The question here is which of 8 sheets that contain tellurium has an ionisation energy of 5.8 eV, within 0.1 eV. The ionisation energy is calculated for one candidate at a time with PBE+D3(BJ) in VASP 6.6.1. Listed in the following table is the band gap of each candidate, as obtained in earlier calculations.

```
candidate                     form  band gap (eV)
Bi2Te2Se      parallel, Te over Se           0.49
MnBi2Te4                  2 layers           0.46
BiSbTeSe2  turned 180°, Se over Sb           0.61
InCuTe2                   3 layers           0.28
CuTe2Cl                   2 layers           0.61
InTeI                 single layer           1.29
MnBiSbTe4                 2 layers           0.30
PtTe2                 single layer           0.65
```

Among sheets that contain tellurium, a larger band gap has mostly gone with a higher ionisation energy in earlier results, and the choice of candidates follows this.

The first candidate is MnBiSbTe4, with an ionisation energy of 4.4 eV.

Next comes InTeI, chosen for its larger band gap of 1.29 eV because the last result was too low, and it yields 5.7 eV.

Here the tolerance is met, and this crystal is the one that was looked for.